## Required pressure for a given density of LiZnAuSn (F-43m)

The question is at which pressure the density of LiZnAuSn (F-43m) reaches 9.98 g/cm³, within 0.03 g/cm³. I answer it with PBEsol calculations in GPAW 26.7.0. For this check, calculations are possible at 0, 1.5, 3, 4.5 and 6 GPa only, and I cannot add intermediate settings.

Starting point: 0 GPa, with a result of 9.37 g/cm³. Status: the value is too low. From physics, pressure raises the density. I therefore ran 1.5 GPa next, which returned 9.55 g/cm³.

A straight line through the last two runs reaches the target at about 5.1 GPa. The nearest available setting is 4.5 GPa, which gives 9.85 g/cm³. From the last two runs, a linear estimate points to about 5.8 GPa, so I chose 6 GPa as the nearest available setting. It gives 9.99 g/cm³. 6 GPa meets the target with 9.99 g/cm³, so the search ends after four runs.

I list the runs here in the sequence in which I carried them out.

| pressure (GPa) | density (g/cm³) |
|---|---|
| 0 | 9.37 |
| 1.5 | 9.55 |
| 4.5 | 9.85 |
| 6 | 9.99 |